Here we search for a volume per atom of 20.21 Å³, within 0.30 Å³, among 8 crystals that contain platinum. Candidates are calculated one at a time with PBEsol in VASP 6.6.1.

The following table gives the known mean atomic mass for each candidate.

```
candidate        structure  mean atomic mass (u)
PtSiPb        half-Heusler                   143
Pt4TeS3              I-42m                   126
MnFe3CoNiPt2          Pmm2                    91
Nb2PdPtSi2          Pmn2_1                    91
Ni3Pt3As2            P-4m2                   114
MnFeNi3Pt3           P-4m2                   109
Pd5Pt3                Cmm2                   140
CoPtSi2             Pmn2_1                    78
```

Earlier results for crystals that contain platinum show that those with a higher mean atomic mass mostly have a larger volume per atom. We use this to guide the choice.

We start with Nb2PdPtSi2. Its volume per atom is 14.88 Å³.

Since we are below the target, we move to a higher mean atomic mass and try Pt4TeS3, with a mean atomic mass of 126 u. This gives 20.15 Å³.

That is close enough to the target of 20.21 Å³, so the search ends with this crystal after two runs.